A worked search: matching a target maximum gap near the Fermi level among molybdenum-doped crystals

Our question: among 8 molybdenum-doped crystals, which one has a maximum gap near the Fermi level of 0.6 eV, to within 0.1 eV? Each candidate is calculated separately with r2SCAN+rVV10 in the unnamed code. The table below lists the change in volume per atom of each candidate, taken from earlier calculations.

| candidate | crystal structure | defect | change in volume (%) |
|---|---|---|---|
| ZnSnP2 | I-42d | Mo-doped, cell of 40 atoms | -0.9 |
| ZrS2 | CdI2 type | Mo-doped, cell of 27 atoms | -2.1 |
| KLi4NbO5 | P-1 | Mo-doped, cell of 44 atoms | -0.2 |
| ZnS | zinc blende | Mo-doped, cell of 32 atoms | 0.5 |
| In2O3 | R-3c | Mo-doped, cell of 40 atoms | -0.3 |
| WS2 | R3m | Mo-doped, cell of 48 atoms | 0.0 |
| LaAlO3 | R-3c | Mo-doped, cell of 40 atoms | 3.0 |
| Sb2S3 | Pnma | Mo-doped, cell of 40 atoms | -0.9 |

Earlier results for molybdenum-doped crystals show that those with a larger change in volume per atom mostly have a larger maximum gap near the Fermi level. We can use this to guide our choice. To begin, we take Mo-doped WS2, which gives 1.1 eV. To bring the value down toward the target, we try Mo-doped ZnSnP2, with a smaller change in volume per atom of -0.9 %. The result is 0.8 eV. The result is above the target. Following the rule of thumb, we move to a smaller change in volume per atom and choose Mo-doped ZrS2 (-2.1 %), which gives 0.5 eV. This crystal matches the target closely enough, and the search is complete.